We look for the biaxial strain in the (001) plane that brings the volume per atom of GaSb (zinc blende) to 30.027 Å³, allowing a tolerance of 0.080 Å³. The calculations use PBEsol in CP2K 2026.2. Calculations are available only at -2.4, -1.2, 0, +1.2 and +2.4 %, so the answer has to be one of these settings.

At 0 %, the starting point, the result is 29.325 Å³. The value so far is too low. Since stretching a crystal usually gives it more volume, the next setting to try is +2.4 %, which gives 30.061 Å³. This lies within the tolerance, so 30.027 Å³ counts as reached after two runs in total.